This search sought the biaxial strain in the (0001) plane giving AlInO3 (R32) a volume per atom of 10.727 Å³, within 0.009 Å³. All runs used PBEsol with GPAW. Runs were possible only at -0.5, 0, +0.5 and +1 %.

The search started at 0 %, which gave 10.605 Å³. The last value came out too low. As stretching a crystal usually gives it more volume, the appropriate side was clear, and +0.5 % produced 10.666 Å³. The last two results, joined by a straight line, pointed to about +1.00 %. The nearest setting was +1 %, which gave 10.728 Å³. The result fell inside the tolerance, so no further runs were made. The search took three runs.